## Finding the biaxial strain in the (010) plane that sets the volume per atom of NiAg2Pd (Pmmm)

At which biaxial strain in the (010) plane does the volume per atom of NiAg2Pd (Pmmm) reach 15.417 Å³, within 0.008 Å³? Calculations with PBE in VASP 6.6.1 answer this. Runs are possible only at -0.8, 0, +0.8 and +1.6 %.

The first run is at +0.8 %. It gives 15.481 Å³.

At this point the value is too high. The next setting follows from a known fact: stretching a crystal usually gives it more volume. So we take 0 %. This gives 15.422 Å³. This is within the tolerance of the target value. We stop here after two runs.